Using MS2 in VASP 6.6.1, I searched for the thickness of a film with (100) faces at which SiO2 (rutile) has an electron affinity of 4.01 eV, to within 0.01 eV. Before these calculations I relaxed the structures with PBE. The available runs cover 4.2, 6.4, 8.5 and 10.6 Å and nothing in between.

I start at 8.5 Å and get 3.90 eV. Since the result is too low and one point gives no direction, I add a run at 6.4 Å. It gives 4.00 eV. This lies close enough to the target of 4.01 eV, and I stopped after two runs.